Goal: a minimum direct gap of 0.778 eV, within 0.080 eV. Candidates: 14 crystals of space group R3m that contain arsenic. Method: r2SCAN+D3(BJ) in VASP, one candidate per run.

Each candidate's mean nearest-neighbour distance has been calculated before. The values are listed below.

| candidate | mean nearest-neighbour distance (Å) |
|---|---|
| Al4AsP3 | 2.368 |
| Al3In2As5 | 2.477 |
| GaAlAs2 | 2.444 |
| AlGa2InAs4 | 2.461 |
| GaBAs2 | 2.171 |
| SnPbAs2 | 2.647 |
| Ca3AsPO8 | 1.768 |
| AlIn3As4 | 2.556 |
| Ga5As2P3 | 2.371 |
| GaInAs2 | 2.492 |
| ScAsTeSe2 | 2.722 |
| AlIn4As3P2 | 2.534 |
| Al4In3As3P4 | 2.441 |
| GaBAsP | 2.149 |

We use a trend from earlier results. In crystals of space group R3m that contain arsenic, the minimum direct gap is mostly smaller when the mean nearest-neighbour distance is larger. The search begins with Ga5As2P3, which gives 1.494 eV. Above the target. Next candidate: Al3In2As5, with a larger mean nearest-neighbour distance of 2.477 Å. Result: 1.323 eV. Since the result is too high, we choose a crystal with a larger mean nearest-neighbour distance. This is AlIn3As4, at 2.556 Å. Its result is 0.593 eV. A straight line through the last two results reaches the target at a mean nearest-neighbour distance near 2.536 Å. The closest candidate still left is AlIn4As3P2 (2.534 Å), which gives 0.760 eV. The target of 0.778 eV is met by AlIn4As3P2, with 0.760 eV.